Using PBEsol in the unnamed code, we calculate the maximum gap near the Fermi level of 9 antimony-doped crystals one by one until one reaches 0.5 eV within 0.1 eV. Each candidate already has a calculated distance to the site's neighbours, shown in the table.

| candidate | crystal structure | defect | mean distance to neighbours (Å) |
|---|---|---|---|
| La2MgGeO6 | R-3 | Sb-doped, cell of 70 atoms | 2.0733 |
| SiGe3O8 | C2/m | Sb-doped, cell of 48 atoms | 1.9995 |
| SnSiO4 | C222_1 | Sb-doped, cell of 24 atoms | 1.9868 |
| ZnAg2SiTe4 | I-4 | Sb-doped, cell of 40 atoms | 2.6162 |
| GeBi2O5 | Cmc2_1 | Sb-doped, cell of 32 atoms | 1.9927 |
| Na2In3AgS6 | C2/m | Sb-doped, cell of 36 atoms | 2.8859 |
| SiGe | R-3m | Sb-doped, cell of 28 atoms | 2.6002 |
| Ca2SiO4 | I4/mmm | Sb-doped, cell of 35 atoms | 2.0355 |
| Ga2S3 | Cc | Sb-doped, cell of 40 atoms | 2.5987 |

Earlier results for antimony-doped crystals show that those with a larger distance to the site's neighbours mostly have a smaller maximum gap near the Fermi level. This guides the choice of candidates.

1. For Sb-doped SiGe3O8, the first candidate, we obtain a maximum gap near the Fermi level of 1.6 eV.
2. Since the value lies above the target, we choose a larger distance to the site's neighbours and calculate Sb-doped Ga2S3 (2.5987 Å), which gives 1.1 eV.
3. The result exceeds the target. We therefore pick Sb-doped Na2In3AgS6, whose distance to the site's neighbours is larger at 2.8859 Å, and obtain 0.4 eV.

It is the crystal the search is after, so no further candidate is checked.